## Solution sheet: minimum direct gap of crystals that contain strontium

The candidates are 10 crystals that contain strontium. The goal is a minimum direct gap of 2.595 eV, within 0.100 eV. We calculate the minimum direct gap of one candidate after another, with rev-vdW-DF2 in CP2K 2026.2.

The formation energy of every candidate is known from earlier calculations. Here they are.

```
candidate           formation energy (eV/atom)
SrAlGaS4 (P4/nbm)                       −1.474
SrCN2 (R-3m)                            −0.953
SrAs2C (R-3m)                            0.217
Sr2ZnAs2 (I4/mmm)                       −0.868
Sr2ZnN2 (I4/mmm)                        −0.743
NaSrAs (P-62m)                          −0.891
SrCaAsI (Pmm2)                          −1.249
Rb2Sr2I3Cl3 (Pmmm)                      −2.134
NaSrSb (P-62m)                          −0.868
SrAl2Te4 (I422)                         −0.902
```

Earlier results for crystals that contain strontium help here. In these, the minimum direct gap is mostly smaller when the formation energy is higher.

The first candidate is NaSrSb. Its minimum direct gap comes out as 0.951 eV.

Below the target. The next candidate, SrAlGaS4, has a lower formation energy of −1.474 eV/atom. It gives 2.656 eV.

This is the crystal we were looking for.